**Screening crystals of space group R-3c that contain oxygen by density of states near the Fermi level**

Which of these 10 crystals of space group R-3c that contain oxygen has a density of states near the Fermi level of 0.38 states/eV per atom, within 0.02 states/eV per atom? We find out by running r2SCAN in VASP on one candidate at a time.

Here is the mean nearest-neighbour distance for each candidate, taken from earlier calculations.

| candidate | mean nearest-neighbour distance (Å) |
|---|---|
| FeCO3 | 1.46 |
| LaCuO3 | 2.05 |
| LaNiO3 | 2.03 |
| LaVO3 | 2.08 |
| NiBiO3 | 2.02 |
| TiBO3 | 1.52 |
| LuPO3 | 1.80 |
| LiOsO3 | 1.91 |
| TiBiO3 | 2.10 |
| ScNiO3 | 1.94 |

We lean on a trend from earlier results. In crystals of space group R-3c that contain oxygen, the ones with a larger mean nearest-neighbour distance mostly show a lower density of states near the Fermi level, and that tells us where to look. We try TiBO3 first and find 0.61 states/eV per atom. Since we're above the target, we try LuPO3, with its larger mean nearest-neighbour distance of 1.80 Å. It gives 0.65 states/eV per atom. Here LuPO3 pulls us away from the target, contrary to what mean nearest-neighbour distance suggests. So mean nearest-neighbour distance is not all that matters, and we continue. Since we're above the target, we try TiBiO3, with its larger mean nearest-neighbour distance of 2.10 Å. It gives 0.39 states/eV per atom. That is the one we want, so we stop the search after three runs.